We want to find the biaxial strain in the (001) plane at which the mean nearest-neighbour distance of CoNiRu2Si8 (C2/m) comes to 2.3343 Å, to within 0.0010 Å, using PBE calculations in GPAW 26.7.0. The setup allows runs at -1, 0, +1 and +2 % only, and nothing in between.

At −1 %, the starting point, the result is 2.3281 Å. Our current value was too low. Physics helps here: stretching a crystal usually moves its atoms apart. That fixes the side of the next setting, 0 %, and the run there gave 2.3350 Å.

That result falls inside the tolerance, and the search ends after two runs. If we interpolate between the runs, the setting for exactly 2.3343 Å comes out near −0.10 %.